Question: which of 13 crystals of space group R3 has a band gap of 2.2 eV, within 0.1 eV? The band gap is calculated for one candidate at a time with PBE+D3(BJ) in GPAW. The structures used here were first relaxed with PBE. Each candidate's mean atomic mass is already available:

| candidate | mean atomic mass (u) |
|---|---|
| AlGaO3 | 28.9 |
| GaBi3O6 | 79.3 |
| GaIn3O6 | 51.0 |
| Zn4SiGeSn2O12 | 39.6 |
| Al2GaInSe6 | 71.2 |
| Al3GaO6 | 24.7 |
| AlGa3O6 | 33.2 |
| Ga3InO6 | 42.0 |
| AlGa5N6 | 38.3 |
| LaLuAl2O6 | 46.4 |
| Al3BiO6 | 38.6 |
| Ga5InN6 | 45.6 |
| AlInO3 | 38.0 |

Guide for the search: in crystals of space group R3, earlier results pair a higher mean atomic mass mostly with a smaller band gap.

First run on AlGaO3: 3.6 eV. Since the value is above the target, Ga5InN6 follows, with its higher mean atomic mass of 45.6 u. It gives 1.3 eV. A lower mean atomic mass should raise the result. Candidate AlInO3 (38.0 u) gives 2.5 eV. Linear estimate from the last two results: mean atomic mass about 39.9 u. Closest remaining candidate Zn4SiGeSn2O12 (39.6 u) gives 1.4 eV. Since the value is below the target, AlGa5N6 follows, with its lower mean atomic mass of 38.3 u. It gives 2.2 eV. This crystal meets the target within tolerance, found after five runs. End of search.